Among 13 crystals that contain gallium, a crystal with a transverse speed of sound of 2.25 km/s (tolerance 0.08 km/s) is sought. Candidates are calculated one after the other with PET-MAD-S 1.6 using UPET.

Earlier calculations have given the volume per atom for every candidate. These values are collected below.

```
candidate	volume per atom (Å³)
AlGaIn4Sb6 (Cm)	33.0
AlGaCuSe4 (I-4)	23.6
Th3Al2GaRh3 (Amm2)	20.5
Al4Ga2In2As5N3 (Pm)	18.7
AlGa4N5 (R3m)	11.2
GaAs (rock salt)	18.9
Ga6SbPSe4 (C2/m)	20.2
Ga5AsPN3 (Cm)	14.8
AlGaS3 (Cc)	21.9
GaIn3As4 (P-43m)	27.0
GaInSb2 (P3m1)	32.0
Al2GaIn2B3P8 (Pm)	18.0
Ga2InSb2As (Cm)	28.6
```

The choice is guided by earlier results for crystals that contain gallium, in which the transverse speed of sound is mostly lower where the volume per atom is larger. For AlGa4N5, the first candidate, a transverse speed of sound of 4.54 km/s is calculated. As the value lies above the target, Ga2InSb2As is selected, having a larger volume per atom of 28.6 Å³. It gives 2.27 km/s. The crystal looked for is thus identified, its result matching the target of 2.25 km/s.